**Finding the biaxial strain in the (001) plane that gives InAlSb2 (P-4m2) a desired density**

The question here is at which biaxial strain in the (001) plane the density of InAlSb2 (P-4m2) reaches 4.87 g/cm³, within 0.01 g/cm³. Calculations with PBE in ABINIT are used to answer it. Calculations are available only at the following settings: -2.25, -1.5, -0.75 and 0 %.

The search opens with a run at 0 %, which gives 4.83 g/cm³. The value so far is too low. Since stretching a crystal usually lowers its density, the next setting to try is -0.75 %, which gives 4.87 g/cm³. That is close enough to the target of 4.87 g/cm³, and the search stops.